Which biaxial strain in the (001) plane gives BP (zinc blende) the wanted maximum zone-centre phonon frequency without LO shift

At which biaxial strain in the (001) plane does the maximum zone-centre phonon frequency without LO shift of BP (zinc blende) come to 776.62 cm⁻¹, within 4.00 cm⁻¹? This was answered with PBEsol calculations in Quantum ESPRESSO. Runs were possible only at -3, -1.5, 0, +1.5 and +3 %.

A first calculation at 0 % returned 811.13 cm⁻¹.

One run above the target left the direction open, so the next was made at +3 %. It gave 777.21 cm⁻¹. The result fell inside the tolerance, so no further runs were made. The search took two runs.